Using PBEsol in VASP, the minimum direct gap is calculated for one candidate after another, in order to find which of 15 crystals that contain germanium reaches 4.27 eV within 0.10 eV.

The mean atomic mass is known for every candidate and is given in the following table.

```
candidate          mean atomic mass (u)
Y2GeO5 (C2/c)                        41
Ge7Se4S3 (R3m)                       66
MgSiGeSnN4 (Cm)                      37
K3AuGe4 (Pmmn)                       76
MgGeO3 (C2/c)                        29
SrGe6N8 (Imm2)                       42
WGeO5 (I4mm)                         48
Cs2Ge2O3 (R-3m)                      66
HfSi4GeN8 (Pm)                       34
SiGeO4 (P2)                          27
Si4GeSnO12 (C2)                      28
GeSb2O6 (P-31m)                      46
ZrGe2SnO6 (Fm-3m)                    45
Ge2SiN4 (spinel)                     33
ZrSiGe2O8 (P3)                       33
```

Among crystals that contain germanium, the minimum direct gap has in earlier results mostly fallen as the mean atomic mass rises, and the search is guided accordingly.

For MgSiGeSnN4, the first candidate, the calculation gives 1.57 eV.

Since the value is too low, a candidate with a lower mean atomic mass is chosen, namely SiGeO4 (27 u). The calculation gives 4.31 eV.

As this agrees with the target value of 4.27 eV within the tolerance, this crystal is the one sought.